Search among crystals of space group Pmmn for a target formation energy

Among 11 crystals of space group Pmmn, one with a formation energy of −2.2308 eV/atom, within 0.0700 eV/atom, was sought. Candidates were calculated one after another with PBE+D3(BJ) in VASP. The table below records the mean nearest-neighbour distance of each candidate, taken from earlier calculations.

| candidate | mean nearest-neighbour distance (Å) |
|---|---|
| CuTe | 2.59 |
| VMoS4 | 2.35 |
| HfNCl | 2.28 |
| ZrBrN | 2.35 |
| WMoSe4 | 2.53 |
| Ta2Se5 | 2.39 |
| V2O5 | 1.70 |
| NbWSe4 | 2.55 |
| ReMoS4 | 2.39 |
| VClO | 2.08 |
| VBrO | 2.13 |

Earlier results for crystals of space group Pmmn showed that those with a larger mean nearest-neighbour distance mostly had a higher formation energy. This trend guided the choice of candidates.

1. First, Ta2Se5 was calculated. Its formation energy came out as −0.3296 eV/atom.
2. Since the value exceeded the target, V2O5 was chosen for its smaller mean nearest-neighbour distance of 1.70 Å. Its result was −2.2541 eV/atom.

The match was found here, after two runs.